What pressure gives LuHfAlO5 (Amm2) a lattice parameter c of 10.25 Å, within 0.01 Å? PBEsol calculations in VASP 6.6.1 provide the answer. The choice is limited to 0, 2, 4 and 6 GPa, since runs are possible only there.

Starting at 0 GPa, the value is 10.32 Å. So far the result is too high, and pressure usually shortens the lattice parameters. The search therefore continues with 4 GPa, giving 10.25 Å. That lies close enough to the target of 10.25 Å, and the search stops here.